Calculations with HSE06@PBE in GPAW 26.7.0 determine at which biaxial strain in the (111) plane the band gap of AlSb (zinc blende) reaches 1.701 eV, to within 0.020 eV. Before these calculations, all structures had been relaxed with PBEsol. Only the settings 0, +1, +2 and +3 % can be computed.

Run one, at +1 %: 1.641 eV. The value lies below the target. With one point the direction is unknown, so a second run follows at +2 %, giving 1.395 eV. The change went the wrong way, so the next run is at 0 %, on the opposite side, yielding 1.734 eV. Between 0 % and +1 % the result crosses 1.701 eV, yet neither setting falls within tolerance. The nearer of the two is 0 %, giving 1.734 eV. Interpolating linearly between them gives about +0.4 % for the target.